Search among crystals that contain aluminium for a target Young's modulus

We have been working through 13 crystals that contain aluminium to find one with a Young's modulus of 124.14 GPa, within 4.00 GPa, by calculating the Young's modulus of each candidate in turn with SevenNet-0 in SevenNet.

The table below lists the volume per atom of the candidates, taken from calculations carried out earlier.

```
candidate       structure  volume per atom (Å³)
Al3CuPt              P3m1                  15.7
AlGaPN               Pmm2                  15.7
Al3SbAsP               Cm                  24.3
AlGaIn2Se6             Cm                  25.3
AlInCu2O4            C2/m                  12.3
AlCuW2O8               P2                  10.9
Al4AsP3              R-3m                  16.7
Zn2Al2O5         P6_3/mmc                  10.6
Mg3Sc2Al3InO12         Cm                  11.2
ZnAl3FeNi3           P4mm                  12.0
Mn2AlSb              P2_1                  15.0
VMnZnAl9            P-6m2                  15.5
Al3GaB2As6           P31m                  20.0
```

Since earlier work on crystals that contain aluminium found that a larger volume per atom usually accompanies a lower Young's modulus, the candidates were chosen with this in mind.

For VMnZnAl9, the first candidate, the Young's modulus turned out to be 51.34 GPa. Since the value lay below the target, the next candidate was Zn2Al2O5, which has a smaller volume per atom of 10.6 Å³, and its calculation returned 146.38 GPa. The last two results, joined by a straight line, suggest a volume per atom of about 11.7 Å³. The nearest remaining candidate is ZnAl3FeNi3 (12.0 Å³), for which we found 137.07 GPa. Following a straight line through the previous two results, we looked for a volume per atom near 13.9 Å³. The best match left was Mn2AlSb, with 15.0 Å³, and it gave 114.68 GPa. A linear estimate from the latest two points places the target at a volume per atom of about 13.7 Å³, and AlInCu2O4, whose volume per atom of 12.3 Å³ is closest among those left, gave 126.55 GPa. The search therefore stopped with this crystal as the one being looked for.